Which of 15 point defects in crystals that contain carbon reaches a defect formation energy of 7.42 eV, within 0.30 eV? To answer this, I computed the defect formation energy of one candidate at a time with PBEsol in VASP. Earlier calculations provide the outward shift of the neighbours for each of the candidates. These values are collected in the table below.

| candidate | crystal structure | defect | mean outward shift of neighbours (Å) |
|---|---|---|---|
| Ta2AlC | P6_3/mmc | Al vacancy, cell of 31 atoms | -0.01 |
| Hf3CN2 | P2_1/m | C vacancy, cell of 23 atoms | 0.06 |
| ZrHfCN | P3m1 | Hf-on-Zr antisite, cell of 36 atoms | -0.02 |
| Hf2NbC3 | I4/mmm | Hf vacancy, cell of 29 atoms | 0.07 |
| Si5GeC6 | P3m1 | Si vacancy (site 3 of 5), cell of 47 atoms | 0.27 |
| Ti2CN | Pmmn | N-on-C antisite, cell of 32 atoms | 0.01 |
| Si5GeSnC5 | P3m1 | Si vacancy (site 4 of 5), cell of 35 atoms | 0.20 |
| HfTi3C2N2 | P4/mmm | Hf-on-Ti antisite (next to 4 C and 2 N), cell of 32 atoms | 0.04 |
| Ti3NbAl2C2 | P3m1 | C vacancy (next to 6 Ti), cell of 31 atoms | 0.06 |
| Ta2NbC3 | I4/mmm | C vacancy (next to 1 Nb and 5 Ta), cell of 29 atoms | 0.07 |
| CsB3C5 | Amm2 | B vacancy (next to 2 B and 1 C), cell of 35 atoms | -0.03 |
| Si7SnC8 | Cm | Si vacancy (site 1 of 7), cell of 31 atoms | 0.19 |
| HfTaC2 | P4/mmm | Hf vacancy, cell of 31 atoms | 0.03 |
| LiC6 | P6/mmm | C vacancy, −3% biaxial strain in the (0001) plane, cell of 41 atoms | 0.02 |
| HfTi2CN2 | P3m1 | N vacancy (next to 3 Hf and 3 Ti), +2.4% biaxial strain in the (0001) plane, cell of 23 atoms | 0.07 |

Among point defects in crystals that contain carbon, a larger outward shift of the neighbours has in earlier calculations mostly gone together with a higher defect formation energy, and I relied on this to choose the next candidate.

My first calculation was for the Si vacancy in Si5GeSnC5, giving 6.63 eV.

That is too low. Moving to a larger outward shift of the neighbours, I calculated the Si vacancy in Si5GeC6, whose outward shift of the neighbours is 0.27 Å, and found 7.29 eV.

This crystal is therefore the one I was looking for.